**Screening oxygen vacancies in crystals that contain oxygen for a target defect formation energy**

We searched among 11 oxygen vacancies in crystals that contain oxygen for one with a defect formation energy of 4.10 eV, within 0.10 eV, calculating the defect formation energy with PBEsol in Quantum ESPRESSO for one candidate at a time.

The following table gives, for each candidate, the maximum shift of a host atom known from earlier calculations.

| candidate | crystal structure | defect | max. shift of a host atom (Å) |
|---|---|---|---|
| LaOF | P4/nmm | O vacancy, cell of 23 atoms | 0.035 |
| K2TaNbO6 | P4/mmm | O vacancy (next to 2 Ta), cell of 29 atoms | 0.140 |
| ZrHfO4 | P-4m2 | O vacancy (next to 2 Zr), cell of 23 atoms | 0.082 |
| ZrHf2TiO8 | C2/m | O vacancy (next to 1 Hf, 1 Ti and 1 Zr), cell of 35 atoms | 0.138 |
| Ba3Zr2O7 | I4/mmm | O vacancy (site 2 of 3), cell of 23 atoms | 0.054 |
| BaSrTi2O6 | P4mm | O vacancy (site 4 of 4), cell of 29 atoms | 0.175 |
| ZrHf3O8 | Amm2 | O vacancy (site 3 of 6), cell of 23 atoms | 0.115 |
| NaHO | P2_1/m | O vacancy, cell of 23 atoms | 0.776 |
| Ti3N2O3 | Cmcm | O vacancy (3-fold site), cell of 47 atoms | 0.315 |
| SrO | rock salt | O vacancy, cell of 31 atoms | 0.063 |
| SrLaGaO4 | I4mm | O vacancy (next to 2 Ga), cell of 34 atoms | 0.221 |

Since earlier results for oxygen vacancies in crystals that contain oxygen show that a lower defect formation energy is mostly found where the maximum shift of a host atom is larger, the search was directed accordingly.

The first candidate, the O vacancy in BaSrTi2O6, gives a defect formation energy of 5.29 eV. As the value lies above the target, the search continued with the O vacancy in Ti3N2O3, which has a larger maximum shift of a host atom of 0.315 Å and gives 4.95 eV. This is above the target, so we turned to a crystal with a larger maximum shift of a host atom, namely the O vacancy in NaHO (0.776 Å), which gives 3.62 eV. With the aim of reaching 4.10 eV, the search was guided by a rule that, together with the values computed so far, narrows the maximum shift of a host atom of the wanted crystal to between 0.315 Å and 0.776 Å. Since no candidate left untried has a maximum shift of a host atom in this window, the search stops at this point. In three runs, the nearest value was 3.62 eV, found for the O vacancy in NaHO.